# Control of the volume per atom of LaAlO3 (cubic perovskite) by the biaxial strain in the (111) plane

The volume per atom of LaAlO3 (cubic perovskite) should reach 10.90 Å³, within 0.03 Å³. The biaxial strain in the (111) plane needed for this is found from PET-OMat-S calculations in UPET 0.3.1. Calculations are available only at the following settings: -2, -1, 0, +1 and +2 %.

The run at 0 % comes first and gives 11.06 Å³.

The result is too high, and because stretching a crystal usually gives it more volume, the next setting is -2 %. It yields 10.73 Å³.

A straight line through the last two runs reaches the target at about -1.0 %. The nearest available setting, -1 %, gives 10.90 Å³.

With this value inside the tolerance, the search is complete after three runs.